In this exercise we search among 12 crystals that contain iron for one whose transverse speed of sound is 2.68 km/s within 0.06 km/s. Each candidate is calculated in turn with MACE-MPA-0 in MACE.

The table below gives the mean atomic mass of each candidate, which is known in advance.

| candidate | structure | mean atomic mass (u) |
|---|---|---|
| FeCoNi6 | Pmm2 | 58.4 |
| In2Fe3Mo3 | R-3m | 85.6 |
| In2Fe9GeC3 | P-3m1 | 56.1 |
| Fe3Co2Pt | P-3m1 | 80.1 |
| AlFeCo2 | Heusler | 50.2 |
| FeNi2Mo | Pmmm | 67.3 |
| ScHf5FeSb2 | Amm2 | 137.4 |
| GaFe3N | Pm-3m | 50.3 |
| FeCu | I4_1/amd | 59.7 |
| FeNi2Rh | P3m1 | 69.0 |
| Mn2FeNi | P4/mmm | 56.1 |
| FeCoNi2 | I-4m2 | 58.0 |

Earlier results for crystals that contain iron show that mean atomic mass and transverse speed of sound mostly move in opposite directions, so that a higher mean atomic mass tends to go with a smaller value of transverse speed of sound. We use this to guide the choice among the candidates.

1. The search opens with FeCu, whose transverse speed of sound is 2.58 km/s.
2. This is too low, so we turn to a crystal with a lower mean atomic mass: In2Fe9GeC3, whose mean atomic mass is 56.1 u. It gives 3.49 km/s.
3. This is too high, so we turn to a crystal with a higher mean atomic mass: FeCoNi6, whose mean atomic mass is 58.4 u. It gives 3.31 km/s.

We now check whether any candidate remains worth computing. The results collected so far, interpreted through the rule that guided the search, indicate that the wanted crystal has a mean atomic mass between 58.4 u and 59.7 u. Among the untried candidates there is none with a mean atomic mass in that range, so the search for 2.68 km/s ends here after three runs. The closest value we reached was 2.58 km/s, belonging to FeCu.